To find out which biaxial strain in the (010) plane gives TaMnB2 (Amm2) a mean nearest-neighbour distance of 2.044 Å, within 0.001 Å, we carry out a series of PBEsol calculations in the unnamed code. Calculations are available only at the following settings: -0.75, 0, +0.75 and +1.5 %.

We begin at 0 % and obtain 2.035 Å. The value so far is too low. Since stretching a crystal usually moves its atoms apart, the next setting to try is +1.5 %, which gives 2.046 Å. Since the results at 0 % and +1.5 % bracket the target, the next run is at +0.75 %, in between, and it yields 2.041 Å. The two neighbouring settings +0.75 % and +1.5 % bracket the target of 2.044 Å, and neither comes within the tolerance. The nearer result belongs to +1.5 % and equals 2.046 Å. Drawing a straight line between the two results suggests that the target would be reached at about +1.20 %.